The task in this entry is to find the thickness of a film with (11-20) faces at which the electron affinity of BN (wurtzite) comes to 4.107 eV, with a tolerance of 0.070 eV. I use PBEsol in VASP 6.6.1. Before these calculations I relaxed the crystal structures with a different method, PBE. Calculations can be done at 3.8, 6.4, 8.9 and 11.5 Å and at no other settings.

I start at 6.4 Å and obtain 2.987 eV.

The value is below the target. A single run does not tell me the direction, so I try 3.8 Å next and get 4.149 eV.

The result falls inside the tolerance, and I stop the search at this point.